Finding the biaxial strain in the (0001) plane at which Se (P3_121) reaches a given density

Exercise: at which biaxial strain in the (0001) plane does the density of Se (P3_121) reach 4.46 g/cm³, within 0.01 g/cm³? We answer this with MACE-MPA-0+D3(BJ) calculations in MACE 0.3.16. Consider only 0, +1, +2 and +3 %, since runs at any other setting are not possible here.

At 0 %, the calculation yields 4.57 g/cm³. With the value too high, the next setting is chosen on the side indicated by the fact that stretching a crystal usually lowers its density. This is +2 %, and the result is 4.45 g/cm³. The tolerance is satisfied, and the search is complete. The exact value 4.46 g/cm³ corresponds, by interpolation between runs, to about +1.83 %.